Among 9 crystals that contain tin, we look for an elastic constant C12 of 120 GPa, within 3 GPa, by computing one candidate at a time with r2SCAN in the unnamed code. Earlier calculations give the following values of mean nearest-neighbour distance for the candidates.

```
candidate,structure,mean nearest-neighbour distance (Å)
CaCoNiSn2,I-4m2,2.6829
Zr5Sn3,P6_3/mcm,2.9150
Cu2ZnSnS4,I-42m,2.3203
Cu2AuSn,P3m1,2.5950
Sn3SeS2,P-3m1,2.9270
CuAgSn2,P-3m1,2.6900
SnS2,Fd-3m,2.5778
CaSn2PbO6,P4/mmm,2.1816
CdSnO3,R3c,2.0814
```

The choice of candidates follows a trend seen in earlier results for crystals that contain tin. In these, a larger mean nearest-neighbour distance usually comes with a lower elastic constant C12. Our first calculation, for SnS2, gives 32 GPa. The result lies below the target, which points to CdSnO3 with its smaller mean nearest-neighbour distance of 2.0814 Å. It yields 152 GPa. A straight line through the last two results puts the target at a mean nearest-neighbour distance of about 2.2138 Å. Of the remaining candidates, CaSn2PbO6 comes closest (2.1816 Å) and gives 98 GPa. The search does not yield a crystal. By the guiding rule and the computed results, a suitable crystal has a mean nearest-neighbour distance above 2.0814 Å and below 2.1816 Å. None of the candidates left untried meets this condition. The nearest value among the results belongs to CaSn2PbO6 and amounts to 98 GPa.